**A crystal with the wanted mean nearest-neighbour distance, picked from crystals that contain oxygen**

We want a crystal with a mean nearest-neighbour distance of 2.153 Å, within 0.010 Å, from a list of 9 crystals that contain oxygen. Method: PET-MAD-S 1.6, program: UPET 0.3.1, one candidate per run.

The candidates with their known mean atomic mass:

```
candidate,structure,mean atomic mass (u)
ReMoO6,Cmmm,47.3
KSnO3,P4mm,41.2
BiVO4,Cmmm,54.0
BaTi2PbO6,P4/mmm,53.6
TaSbO5,Cmcm,54.7
SnSiO4,Pmn2_1,35.1
Na4CrSO8,Amm2,21.7
SiO2,P4_32_12,20.0
NbO2,I4_1/amd,41.6
```

The choice is guided by earlier results for crystals that contain oxygen, where a higher mean atomic mass mostly came with a larger mean nearest-neighbour distance.

1. The first run is NbO2, giving 2.019 Å.
2. That falls short. Trying a higher mean atomic mass with BaTi2PbO6 (53.6 u) gives 2.144 Å.

That settles it: this is the crystal we were looking for.